The question was at which strain along [010] under uniaxial stress the volume per atom of TiPt3Si3Ge (Pm) would come to 15.33 Å³, with a tolerance of 0.01 Å³. Calculations with PBEsol in VASP were used to answer it. The available settings were -2, -1, 0, +1 and +2 %, and no runs were made at other values.

We started at 0 %, which gave 15.38 Å³. The next setting followed from physics: stretching a crystal usually gives it more volume. As the value was too high, we ran -1 %, which gave 15.33 Å³. This was within the tolerance, and the search ended there.